For BP (zinc blende), I searched for the share of B replaced by Al that sets its mean nearest-neighbour distance to 2.3746 Å, within 0.0200 Å, using PBE+D3(BJ) in SIESTA. The settings available to me were limited to 0, 25, 50, 75 and 100 %.

I started at 0 % and got 1.9650 Å. Because I had started at an extreme setting and fallen short, there was only one direction left to go. I moved to 25 % and obtained 2.0575 Å.

Still not there, although the trend is right. A step further, to 50 %, gives 2.1179 Å. Right direction, not far enough. The next run, at 100 %, gives 2.3701 Å. This falls within the tolerance, and I stopped there.